We look among 12 crystals of 5 elements for one with a volume per atom of 22.323 Å³, within 0.700 Å³. The volume per atom is calculated for one candidate at a time, with PBEsol in VASP.

Below, each candidate appears with its known mean atomic mass.

| candidate | structure | mean atomic mass (u) |
|---|---|---|
| Mg2AlInP2O10 | P2_1 | 26 |
| CsRbSn2Pb2O7 | P3 | 76 |
| Ba2SrSi6N2O12 | P3 | 33 |
| ScAlGaInAs4 | Pm | 70 |
| Ga4In4Bi3SbAs4 | R3m | 112 |
| Cd10Hg2Te10SeS | P1 | 121 |
| Al8CoRh2IrRu4 | Cmmm | 67 |
| HfTi2Nb3C5N | Cm | 52 |
| KH2Br2ClO | Pc | 36 |
| HfTiSiSnO8 | I-4m2 | 42 |
| Na2ZrAlBO6 | R3m | 25 |
| MgZrCdGeO6 | R3 | 40 |

In earlier results for crystals of 5 elements, a larger volume per atom mostly comes with a higher mean atomic mass. Candidates are chosen with this in mind.

For HfTiSiSnO8, the first candidate, the volume per atom is 11.301 Å³.

Since the value is too low, we try CsRbSn2Pb2O7. Its mean atomic mass of 76 u is higher. The result is 22.063 Å³.

It meets the target within the tolerance. The search ends after two runs.